The search ran over 9 crystals of space group I-42d, looking for an elastic constant C44 of 52 GPa within 3 GPa. Candidates were calculated one after another with SevenNet-0 in SevenNet 0.13.0.

Earlier calculations had already given us the volume per atom of all the candidates. They are listed here.

```
candidate  volume per atom (Å³)
MgSiN2                    10.81
GaBAs2                    18.14
MgSiAs2                   24.13
B2PN                       8.41
Al2GeSe                   23.80
Sn3Sb                     29.05
CdSiP2                    21.68
ZnBeS2                    17.12
MgSiP2                    21.20
```

For crystals of space group I-42d, earlier results suggested that when the volume per atom was larger, the elastic constant C44 was mostly lower. That steered the choice.

We started with MgSiN2, which gave 146 GPa. It was too high, so we went for a crystal with a larger volume per atom. That was MgSiAs2, at 24.13 Å³, and it came out at 23 GPa. From the last two results, a straight line gave about 20.99 Å³ as the volume per atom to aim for. Among the remaining crystals MgSiP2 was closest, at 21.20 Å³, and it gave 33 GPa. The linear estimate from the last two results gave a volume per atom of about 15.63 Å³ for the target. Nearest among the rest was ZnBeS2, at 17.12 Å³, with a result of 51 GPa. That matched the target of 52 GPa, and the search ended after four runs.